Aim: find the biaxial strain in the (0001) plane at which Ga2AsP (R3m) has a mean nearest-neighbour distance of 2.4632 Å, within 0.0006 Å. Method: GFN1-xTB, run in tblite. Runs are possible only at 0, +0.75, +1.5 and +2.25 %.

The first run, at 0 %, gives 2.4523 Å.

The value so far is too low. Since stretching a crystal usually moves its atoms apart, the next setting is +1.5 %, on the side this points to. It gives 2.4616 Å.

The last step went the right way but not far enough. Next is +2.25 %, which gives 2.4635 Å.

This lies close enough to the target of 2.4632 Å, and the search stops after three runs.

Interpolated between runs, the value would be exactly 2.4632 Å at about +2.132 %.